**Which of the films that contain sulfur reaches the wanted electron affinity**

Using Quantum ESPRESSO with LDA, the workflow calculates the electron affinity of 11 films that contain sulfur one by one until it finds a value of 3.5 eV, within 0.1 eV. The structures used here were relaxed beforehand with PBEsol, a separate method from the one used for the properties. Earlier calculations already provide the band gap for every candidate, and these values are collected in the following table.

```
candidate,crystal structure,film,band gap (eV)
Cd2SeS(11-20),P3m1,8.4 Å,1.576
Rb3Sr3C3S2O7F3(11-20),–,"8 Å, S at the surface",2.915
Ba2ZrS4(100),I4/mmm,12.3 Å,0.777
Cu4Au2S3(001),–,"8 Å, Au at the surface",0.809
Zn5S3O2(110),–,"10 Å, O at the surface",1.123
Zn5Se2S3(110),–,"10 Å, Se at the surface",1.980
ZnPbS2(010),Cm,3.7 Å,2.437
Zr3S2O4(100),–,"8 Å, S at the surface",1.254
CdZnS2(11-20),R3m,7.9 Å,1.852
ZnS(110),–,"10 Å, S at the surface",2.274
Cd2TeS(11-20),–,"8 Å, Te at the surface",1.731
```

In earlier results for films that contain sulfur, crystals whose band gap is larger mostly have an electron affinity that is smaller, which serves as a guide for the selection.

1. Beginning with Cd2SeS(11-20), the workflow obtains an electron affinity of 4.6 eV.
2. Since the result lies above the target, a crystal with a larger band gap is taken next: ZnPbS2(010), at 2.437 eV, which gives 3.3 eV.
3. Drawing a straight line through the two most recent results places the target near a band gap of 2.305 eV. The nearest remaining crystal is ZnS(110), at 2.274 eV, which yields 3.9 eV.

No crystal found in the search reaches 3.5 eV, and the workflow therefore closes after three runs. Following the rule used to choose candidates, and in light of the values already computed, the band gap of the wanted crystal is expected to lie between 2.274 eV and 2.437 eV. None of the untried candidates does, so the search ends with ZnPbS2(010)'s 3.3 eV as the closest result.